Selecting one of the point defects in crystals that contain chlorine by gap between filled and empty levels

Among 8 point defects in crystals that contain chlorine, I searched for one with a gap between filled and empty levels within 0.03 eV of 0.77 eV, calculating the candidates one at a time with PBE+D3(BJ) in VASP.

The following table shows, for every candidate, the change in volume per atom known from earlier calculations.

```
candidate  crystal structure                                                                defect  change in volume (%)
ZrPCl                   P3m1  Se-doped, +0.8% biaxial strain in the (0001) plane, cell of 27 atoms                  −1.3
BiSCl                   Pnma                                             P-doped, cell of 24 atoms                  −0.8
Ti2BrN2Cl                R3m                                             S-doped, cell of 24 atoms                  −1.0
MgZnCl4                 C2/m                                                                25% Ga                   1.8
ZrHfCl8                   P2                                            Te-doped, cell of 30 atoms                   1.9
MgCdCl4                 C2/m                                            Sb-doped, cell of 36 atoms                   1.8
CdCl2                   R-3m                                            Al-doped, cell of 36 atoms                   0.1
ZrCl4                   P2/c                                             S-doped, cell of 30 atoms                  −0.4
```

Among point defects in crystals that contain chlorine, earlier results show that those with a larger change in volume per atom mostly have a larger gap between filled and empty levels. I used this to guide the choice. I started with P-doped BiSCl, which gives 0.00 eV. Since the result is too low, the next candidate has a larger change in volume per atom. I chose Te-doped ZrHfCl8 (1.9 %), which gives 0.78 eV. This crystal meets the target of 0.77 eV, and I ended the search here.